The effective hole mass of 11 crystals that contain aluminium is calculated one candidate after another with PBEsol in Quantum ESPRESSO 7.5, until one is within 0.020 mₑ of 0.270 mₑ.

The following table gives the minimum direct gap of every candidate. These values come from earlier calculations.

| candidate | minimum direct gap (eV) |
|---|---|
| AlGa5P6 (P31m) | 1.42 |
| Al2Ga4SbAs4P (C2) | 0.56 |
| Ga3AlN4 (R3m) | 2.13 |
| AlBP2 (P3m1) | 1.22 |
| ScAl3Ga4N8 (Pm) | 2.72 |
| AlInTeC (R3m) | 0.55 |
| AlInCu2Te4 (I-4) | 0.54 |
| AlCuSeS (Cc) | 1.27 |
| Sc5Al3N8 (P-6m2) | 1.95 |
| AlGa2In2N5 (Imm2) | 0.86 |
| YScAl2N4 (Pm) | 2.66 |

For crystals that contain aluminium, earlier results indicate that the effective hole mass is mostly larger when the minimum direct gap is larger. This rule guided the next choice.

The first calculation is for AlCuSeS and gives 0.442 mₑ. Because the result is too high, AlGa2In2N5 is calculated next, as its minimum direct gap of 0.86 eV is smaller. It gives 0.264 mₑ. The search ends here, as this crystal fits the target. In total, two runs were made.